Finding the biaxial strain in the (001) plane that gives AlGa2As3 (I-4m2) a desired mean nearest-neighbour distance

We want to find the biaxial strain in the (001) plane at which AlGa2As3 (I-4m2) has a mean nearest-neighbour distance of 2.4424 Å, to within 0.0020 Å, using MS2 calculations in VASP 6.6.1. Calculations are available only at the following settings: -2.4, -1.2, 0, +1.2 and +2.4 %.

The search opens with a run at 0 %, which gives 2.4516 Å. With the result too high, we can rely on a simple physical fact: stretching a crystal usually moves its atoms apart. The setting that this suggests next is -2.4 %, and it gives 2.4285 Å. Following a straight line through the previous two results leads to about -1.0 %, so the next run is at -1.2 %. It gives 2.4411 Å. The result lies within the tolerance of the target value, so no further runs are needed.

The table below lists every run described above, in the order in which it was carried out.

```
strain (%)  mean nearest-neighbour distance (Å)
0                                        2.4516
-2.4                                     2.4285
-1.2                                     2.4411
```